### Which of the crystals of space group Pmma reaches the wanted bulk modulus

This section describes a search among 10 crystals of space group Pmma for a bulk modulus of 74.12 GPa, within a tolerance of 3.00 GPa. Each candidate was calculated in turn with PBE as implemented in the unnamed code.

From earlier calculations, the volume per atom of each candidate is known. We list these values here.

```
candidate  volume per atom (Å³)
InAg3O2                   20.00
NbVS4                     27.90
Li2MgAg                   18.01
ZrHfSiGe                  18.64
InCu3O2                   16.18
HfTiSiGe                  16.99
SiGe                      22.01
SiSn                      27.71
NbVSe4                    37.33
ZnCdSnO4                  13.34
```

For crystals of space group Pmma, earlier results indicate that the bulk modulus is mostly lower where the volume per atom is larger. The choice of candidates follows this trend.

The search begins with SiSn. Its bulk modulus is 54.25 GPa.

Too low a value calls for a smaller volume per atom. The next candidate is SiGe, at 22.01 Å³, and it gives 74.01 GPa.

This crystal satisfies the target of 74.12 GPa, which ends the search.